## Screening crystals that contain selenium for a target volume per atom

Among 11 crystals that contain selenium, one with a volume per atom of 23.4 Å³ (tolerance 0.4 Å³) is sought. Candidates are calculated one after the other with r2SCAN in the unnamed code. For all candidates, the mean atomic mass is known in advance. The values are as follows.

```
candidate                   mean atomic mass (u)
Cd6Te3Se2S (P3m1)                         103.94
Cd6TeSe5 (P3m1)                            99.74
WMo2Se9 (P-3m1)                            90.54
Al2GaAg3Se6 (C2)                           76.76
Mg2GaAgSe4 (I-42m)                         67.76
BaZrSe3 (cubic perovskite)                 93.09
MgZnSe2 (R-3m)                             61.91
MgCu2SiSe2S2 (Fmm2)                        50.19
Cd2SeS (P4/nmm)                            83.96
SiSn3Se7S (P1)                             80.76
Zn4TeSe2S (Amm2)                           72.39
```

The choice of candidates is guided by earlier results for crystals that contain selenium, in which a higher mean atomic mass mostly came with a larger volume per atom.

Starting with Al2GaAg3Se6, we obtain a volume per atom of 24.7 Å³. This is too high, so a crystal with a lower mean atomic mass is next: Zn4TeSe2S, whose mean atomic mass is 72.39 u. It gives 23.3 Å³. Since this is within the tolerance of the target, no further crystals need to be examined.